Calculations (r2SCAN, VASP) are used to find at which pressure the density of SrZn2Ge2 (I4/mmm) equals 6.00 g/cm³, to within 0.01 g/cm³. Calculations can be carried out at 0, 0.5, 1 and 1.5 GPa and at no other settings.

Starting at 0 GPa, a value of 5.95 g/cm³ is found.

Result so far: too low. It is known that pressure raises the density. Accordingly, 0.5 GPa was run next and gave 6.00 g/cm³.

This falls within the tolerance, so no further settings were tried.